Which of 11 crystals of space group P-6m2 has a volume per atom of 24.0 Å³, within 0.8 Å³? The volume per atom is calculated with PBE in VASP, one candidate at a time.

Listed below is the mean atomic mass, already available, for each candidate.

\begin{tabular}{lr}
\hline
candidate & mean atomic mass (u) \\
\hline
PdB3 & 35 \\
CsLi2 & 49 \\
SiC5 & 15 \\
Sc5Al & 42 \\
PtICl & 119 \\
La2Ta & 153 \\
HoMoN2 & 72 \\
In3B2As & 74 \\
ScSbSe3 & 81 \\
CaLi6N2 & 12 \\
SiGe2S & 51 \\
\hline
\end{tabular}

Earlier results for crystals of space group P-6m2 show that those with a higher mean atomic mass mostly have a larger volume per atom. This guides the choice.

The search starts with CsLi2, which gives 45.3 Å³. Since the value is too high, the search moves to a lower mean atomic mass. CaLi6N2, with 12 u, gives 14.7 Å³. A linear estimate places the target at a mean atomic mass of about 23 u. Among those not yet calculated, SiC5 comes closest with 15 u. It yields 7.3 Å³. SiC5 does not follow the expected trend, since its result lies further from the target. The mean atomic mass is not the only influence. The search is continued. Since the value is too low, the search moves to a higher mean atomic mass. Sc5Al, with 42 u, gives 23.5 Å³. This crystal is the one sought, and the search ends.